The biaxial strain in its plane is sought at which MgSnO2 (single layer) has a film height of 6.80 Å within 0.02 Å. Each run is an r2SCAN calculation in GPAW 26.7.0. Settings other than -2, -1, 0, +1 and +2 % are not available.

The first run, at -2 %, gives 6.97 Å.

Since the first run, at an extreme setting, came out too high, only the settings on one side remain. Setting 0 % follows and gives 6.80 Å.

This meets the target within the tolerance, and no further runs are needed.